Which of 13 crystals of space group C2/m that contain tungsten has a Young's modulus of 233 GPa, within 4 GPa? To answer this, the Young's modulus was calculated for one candidate at a time with EAM in LAMMPS.

From earlier calculations, the volume per atom is already known for every candidate. These values are collected below.

| candidate | volume per atom (Å³) |
|---|---|
| TiW4 | 16.2 |
| W4Mo3 | 15.9 |
| WMo6 | 15.7 |
| W5Mo2 | 15.9 |
| Ti2W5 | 16.3 |
| Ta2WMo2 | 16.5 |
| W2Mo5 | 15.8 |
| Ta3W4 | 16.6 |
| Ag3W5 | 17.0 |
| Re2W5 | 15.0 |
| Ta2W2Mo3 | 16.3 |
| W3Mo4 | 15.8 |
| TaW2Mo2 | 16.2 |

Among crystals of space group C2/m that contain tungsten, a larger volume per atom has mostly gone with a lower Young's modulus in earlier results, and the choice of candidates follows this trend.

The first candidate is W4Mo3, with a calculated Young's modulus of 367 GPa. As the value is above the target, Ag3W5 is chosen next for its larger volume per atom of 17.0 Å³, and it gives 233 GPa. This crystal is therefore the one sought, and the search ends here.